Target: a lattice parameter b of 6.146 Å for Li4MgZnSiGeO8 (Pm), within 0.003 Å. Setting: pressure. Method: PBEsol in the unnamed plane-wave code. Calculations are available only at 0, 1.5, 3, 4.5 and 6 GPa.

We start at 0 GPa. This gives 6.182 Å. So far the value is too high. The next setting is 3 GPa, chosen because pressure usually shortens the lattice parameters. It gives 6.146 Å. This meets the target of 6.146 Å: at 3 GPa, the value is 6.146 Å. The search took two runs.